**Adjusting biaxial strain in the (001) plane to reach a chosen mean nearest-neighbour distance in Ti4B3C (Pm)**

I wanted to find the biaxial strain in the (001) plane at which the mean nearest-neighbour distance of Ti4B3C (Pm) reaches 2.0525 Å, within 0.0009 Å, using PBE calculations in VASP. Calculations can be carried out at 0, +0.8, +1.6 and +2.4 % and at no other setting.

I began with a run at 0 %, which gave 2.0453 Å. So far the result is too low. It is known that stretching a crystal usually moves its atoms apart. On that basis I continued with +0.8 %, which gave 2.0522 Å. The result lies within the tolerance of the target, so no further runs are needed.